The question for RbBr (rock salt) is at which pressure its mean nearest-neighbour distance reaches 3.38 Å, within 0.01 Å. We answer it with LAK calculations in VASP. For this study, runs are limited to 0, 0.5, 1 and 2 GPa, with nothing in between.

We start at 0.5 GPa and get 3.41 Å. So far the result is too high. We know that pressure usually brings the atoms closer together, so that points to 1 GPa as the next setting. It gives 3.38 Å. That is inside the tolerance, so the search stops here after two runs.